**Biaxial strain in the (10-10) plane and the density of Nb5N6 (P6_3/mcm)**

We seek the biaxial strain in the (10-10) plane for which the calculated density of Nb5N6 (P6_3/mcm) equals 7.465 g/cm³ within 0.010 g/cm³. All runs use MACE-MPA-0 in MACE. Only the settings -2.4, -1.6, -0.8 and 0 % can be computed.

Starting at 0 %, the calculation gives 7.324 g/cm³. The current value is too low, and stretching a crystal usually lowers its density. Accordingly, −1.6 % is chosen next. It gives 7.467 g/cm³. The target is reached within the tolerance after two runs, and the search ends here. By interpolation between the runs, the exact target of 7.465 g/cm³ would lie at about −1.578 %.